Among 11 crystals that contain zinc, the aim is a density of 6.23 g/cm³ within 0.20 g/cm³. Candidates are calculated one after another with PBE in VASP 6.6.1.

Already available for all candidates is the mean atomic mass, listed here.

```
candidate    structure  mean atomic mass (u)
NdTaZnPbO6       F-43m                 69.38
Zn3CdTe2S2      P4/mmm                 78.48
ZnHgSeS            R3m                 94.25
Cu2ZnSnS4          I-4                 54.93
Na4ZnFe3As4       Pmm2                 52.05
Zn2Hg2Te3Se         Pm                124.21
Zn3Cd2SeS4         R3m                 62.82
MnZnW             Ama2                101.39
ZnCd3Te4          P3m1                114.13
ZnCd3Se3S          R3m                 83.95
YZn4Al8         I4/mmm                 43.56
```

Since earlier results for crystals that contain zinc show a higher density mostly where the mean atomic mass is higher, the candidates are chosen with this in mind.

1. Starting with YZn4Al8, the calculation gives 4.22 g/cm³.
2. With the value below the target, Zn3Cd2SeS4 is tried next for its higher mean atomic mass of 62.82 u. The result is 4.50 g/cm³.
3. For Zn3CdTe2S2, chosen for its higher mean atomic mass of 78.48 u after a result that was too low, the calculation gives 5.93 g/cm³.
4. According to a straight line through the last two results, the target corresponds to a mean atomic mass near 81.77 u. ZnCd3Se3S, whose mean atomic mass of 83.95 u is closest among those left, yields 5.13 g/cm³.
5. Contrary to the rule of thumb, the result for ZnCd3Se3S is further from the target. The mean atomic mass alone does not settle the matter, and the search proceeds. The next candidate, ZnHgSeS, has a higher mean atomic mass (94.25 u), as the last result was too low. It gives 6.21 g/cm³.

The target is met by ZnHgSeS, at 6.21 g/cm³.